**Selection of a crystal from crystals that contain tin for a set elastic constant C12**

Among 11 crystals that contain tin, a crystal with an elastic constant C12 of 86.4 GPa, to within 3.0 GPa, was sought. Candidates were calculated one after another with AM05, using SIESTA 5.4.2. Earlier calculations had already provided the formation energy for each candidate, as shown below.

<table>
<tr><th>candidate</th><th>formation energy (eV/atom)</th></tr>
<tr><td>SnSb (rock salt)</td><td>−0.01</td></tr>
<tr><td>NaSn3 (Cu3Au type)</td><td>−0.12</td></tr>
<tr><td>MgSnN2 (R3m)</td><td>−0.33</td></tr>
<tr><td>SnTe (rock salt)</td><td>−0.30</td></tr>
<tr><td>LiAlSn (half-Heusler)</td><td>−0.14</td></tr>
<tr><td>MgSn2Bi2 (R-3m)</td><td>−0.01</td></tr>
<tr><td>Ba2ZrSnO6 (P4/mmm)</td><td>−2.85</td></tr>
<tr><td>GeSn2S3 (P-3m1)</td><td>−0.44</td></tr>
<tr><td>Sn5Te4S (I4/mmm)</td><td>−0.31</td></tr>
<tr><td>TiSnO3 (P4mm)</td><td>−2.33</td></tr>
<tr><td>MgSn2As2 (R-3m)</td><td>−0.24</td></tr>
</table>

Among crystals that contain tin, a higher formation energy had been found mostly to go with a lower elastic constant C12 in earlier results. The search made use of this trend.

The first calculation, for Sn5Te4S, yielded 55.3 GPa. Being too low, the result led to the choice of TiSnO3, a crystal with a lower formation energy of −2.33 eV/atom, which yielded 84.1 GPa. This crystal satisfied the requirement of 86.4 GPa, and the search closed after two runs.